For WMoTe4 (P-6m2), the goal is a minimum direct gap of 0.829 eV within 0.004 eV, and the strain along [1-100] under uniaxial stress that gives it is sought through rVV10 calculations in VASP. Only the settings -1.6, -0.8, 0, +0.8 and +1.6 % were available for the runs.

At −1.6 %, the first run yields 0.863 eV. A value above the target came from the very first run, which used an extreme setting. Only the settings on the opposite side are left, and −0.8 % is tried next, giving 0.841 eV. Drawing a straight line through the last two results puts the target at about −0.36 %. Of the available settings, 0 % is nearest, and it gives 0.819 eV. Between −0.8 % and 0 %, two neighbouring settings, the result passes through 0.829 eV, but neither one lies within the tolerance. The nearest result is 0.819 eV for 0 %. A straight line between them would reach the target at roughly −0.36 %.